Which of 11 crystals of three elements has a band gap of 4.22 eV, within 0.20 eV? We calculate the band gap for one candidate at a time, with PBEsol+D3 in SIESTA 5.4.2. Before these calculations, all structures had been relaxed with PBE.

The mean atomic mass is already known for every candidate. The table lists it.

```
candidate       mean atomic mass (u)
SrCO3 (Pnma)                      30
MgCO3 (Pnma)                      17
Al5GaN6 (Cm)                      24
Ga2SbAs (Pmm2)                    84
MgZnO2 (P3m1)                     30
BaCO3 (Pnma)                      39
AlGa3O6 (Cm)                      33
Hg5Te2S3 (R3m)                   135
CaCO3 (Pnma)                      20
Al3Ga2Sb5 (Cm)                    83
Mg5Te2S3 (R3m)                    47
```

Among crystals of three elements, a higher mean atomic mass mostly goes with a smaller band gap. Earlier results show this. It guides our choice.

1. Our first choice is MgZnO2. The calculated band gap is 1.75 eV.
2. Too low. We need a lower mean atomic mass, so we take MgCO3 (17 u). It gives 4.40 eV.

So this is the crystal we were looking for.